**Looking through zirconium-doped crystals that contain oxygen for a given maximum gap near the Fermi level**

The task here is to find, among 10 zirconium-doped crystals that contain oxygen, a crystal whose maximum gap near the Fermi level is 3.8 eV within 0.1 eV. Each candidate is calculated in turn with PBEsol in Quantum ESPRESSO. As a starting point, earlier calculations supply the change in volume per atom of each candidate, summarised below.

```
candidate	crystal structure	defect	change in volume (%)
Ba2HfTiO6	Fm-3m	Zr-doped, cell of 40 atoms	0.21
Na2TiMoO6	R3	Zr-doped, cell of 40 atoms	2.04
Sc2AlGaO6	R3	Zr-doped, cell of 40 atoms	1.00
HfTi2O6	C2	Zr-doped, cell of 36 atoms	0.10
Sr2HfTiO6	I4/m	Zr-doped, cell of 40 atoms	2.00
HfTiO4	C2/m	Zr-doped, cell of 36 atoms	0.19
BaTiO3	R3m	Zr-doped, +1% biaxial strain in the (0001) plane, cell of 35 atoms	0.78
V2AlAuO7	C2	Zr-doped, cell of 33 atoms	2.54
LiNbO3	R3c	Zr-doped, cell of 40 atoms	1.22
LaYO3	P3m1	Zr-doped, cell of 30 atoms	-0.79
```

For zirconium-doped crystals that contain oxygen, earlier results indicate that the maximum gap near the Fermi level is mostly smaller where the change in volume per atom is larger. The choice of candidates follows this trend.

For Zr-doped Na2TiMoO6, the first candidate, the calculation yields 1.9 eV. This is too low, so the next candidate should have a smaller change in volume per atom. We take Zr-doped HfTi2O6, with a change in volume per atom of 0.10 %, and obtain 3.8 eV. This is close enough to the target of 3.8 eV, so this is the crystal we set out to find.